This memo reports a search among 14 crystals of three elements for one with a mean nearest-neighbour distance of 2.251 Å, to within 0.040 Å. Candidates are calculated one after another with WC using GPAW 26.7.0.

Known values of mean atomic mass for all candidates are given in the following table.

```
candidate     structure  mean atomic mass (u)
CaHfS3              R32                    63
InB3P4            P-43m                    34
TiAlCu2            P4mm                    50
NbRhPb     half-Heusler                   134
BSbO4               I-4                    33
HfSiO4             Cmmm                    45
BaMg2P2           P-3m1                    50
YSc2N3             Immm                    37
HfSiN2           P4/mmm                    59
ZrNiF6            Fm-3m                    33
Ca2MgS3           P-3m1                    33
K2PtSi2           P-3m1                    66
KHgSb            P6_3mc                   120
LiAl2Pd         Heusler                    42
```

Guided by earlier results for crystals of three elements, where a higher mean atomic mass mostly came with a larger mean nearest-neighbour distance, the search picks candidates accordingly.

1. A first calculation for LiAl2Pd returns 2.628 Å.
2. The value is above target. A lower mean atomic mass should help, so BSbO4 (mean atomic mass 33 u) was run next and gives 1.542 Å.
3. Linear estimate from the last two results: a mean atomic mass of about 39 u. The closest candidate left is YSc2N3, at 37 u, which yields 2.254 Å.

Target of 2.251 Å met. This crystal is the one the search was after.